Calculations with LDA, performed in SIESTA, were used to establish at which strain along [001] under uniaxial stress the uniaxial stress of Cu2ZnSnS4 (I-42m) came to 0.60 GPa within a tolerance of 0.10 GPa. No settings other than -1.6, -0.8, +0.8 and +1.6 % could be used for the runs.

The first run, at −1.6 %, gave −0.93 GPa. The current value was too low, and because more stretching needs more tensile stress, the search turned to the side this implied. At +0.8 % the result was 0.53 GPa. The value was within the tolerance, so the search concluded after two runs.